Calculations with PBEsol in VASP were used to establish at which shear strain between [11-20] and [1-100] the mean nearest-neighbour distance of SiC (R3m) comes to 1.879 Å, with a tolerance of 0.001 Å. Only the settings 0, +2.25, +4.5 and +6.75 % can be used for the runs.

The first run, at 0 %, gave 1.886 Å. A value that was too high was obtained with the first run, which used an extreme setting. Settings on one side only are left to be tried. +4.5 % was run next and yielded 1.873 Å.

Joining the last two results by a straight line puts the target at roughly +2.4 %. At +2.25 %, the nearest available setting, the result was 1.879 Å. The required value of 1.879 Å is reproduced within the tolerance. No further settings were tried.

For reference, the runs described above are tabulated below in order of execution.

| strain (%) | mean nearest-neighbour distance (Å) |
|---|---|
| 0 | 1.886 |
| 4.5 | 1.873 |
| 2.25 | 1.879 |